# Target linear thermal expansion coefficient at 300 K among crystals that contain lutetium

A crystal with a linear thermal expansion coefficient at 300 K of 18.0 ×10⁻⁶/K, within 0.4 ×10⁻⁶/K, is sought among 11 crystals that contain lutetium. One candidate at a time is calculated with PBEsol in VASP 6.6.1. The table below gives the Debye temperature of each candidate. All values come from earlier calculations.

| candidate | elastic Debye temperature (K) |
|---|---|
| Lu3TlC (Pm-3m) | 307.9 |
| LuTi3N4 (Pm-3m) | 746.3 |
| LuPd3 (Cu3Au type) | 303.9 |
| LaLuV2O8 (I-4m2) | 393.1 |
| LuPtSb (half-Heusler) | 250.9 |
| LuCo3B2 (P6/mmm) | 563.2 |
| Na3LuY2S6 (C2/m) | 341.9 |
| LuIn3 (Cu3Au type) | 203.9 |
| LuPtSi (Pnma) | 304.2 |
| LiLuO2 (I4_1/amd) | 422.6 |
| LuPd2Sn (Heusler) | 212.4 |

For crystals that contain lutetium, earlier results link the Debye temperature to the linear thermal expansion coefficient at 300 K. Those with a higher Debye temperature mostly have a smaller linear thermal expansion coefficient at 300 K. The search makes use of this trend. The search starts with LuPd2Sn, which gives 16.0 ×10⁻⁶/K. The result is below the target. A lower Debye temperature is chosen next: LuIn3, with 203.9 K, which gives 18.3 ×10⁻⁶/K. The result agrees with the target of 18.0 ×10⁻⁶/K within the tolerance. This crystal is the one looked for.